The aim was to find, among 14 crystals of three elements, a crystal with a band gap of 2.91 eV within 0.10 eV. Calculations used rSCAN in GPAW, one candidate after another. We list below the formation energy of each candidate. The values come from earlier calculations.

```
candidate     structure  formation energy (eV/atom)
TiSnBr6           Fm-3m                     -1.1410
LiAlS2            I-42d                     -1.4990
Al2CS              P3m1                     -0.6311
HfRhP      half-Heusler                     -1.1080
TaNbW2          Heusler                     -0.0644
YGaN2             P-4m2                     -0.9623
MgZn2Se3           P3m1                     -1.0420
AlCo2Ge2          P-3m1                     -0.1923
GeSnSe2          P4/mmm                     -0.2317
AgNO3               R3m                     -0.2792
SrAg2Te2          P-3m1                     -0.8457
CdPbTe2            P3m1                     -0.3910
In3SbP2           I-4m2                     -0.2910
ZnAlPt     half-Heusler                     -0.6637
```

Earlier results for crystals of three elements show that those with a higher formation energy mostly have a smaller band gap. We used this to guide the choice. GeSnSe2 was calculated first. It gives 0.00 eV. The result falls short of the target. TiSnBr6, with its lower formation energy of -1.1410 eV/atom, gives 1.47 eV. To raise the result, we chose LiAlS2, whose formation energy is lower (-1.4990 eV/atom). This gives 4.00 eV. The search ends here with no result. The formation energy sought lies between -1.4990 eV/atom and -1.1410 eV/atom, as follows from the computed values and the search rule. None of the uncomputed candidates falls in this window. The closest result remains that of LiAlS2, at 4.00 eV, against a target of 2.91 eV.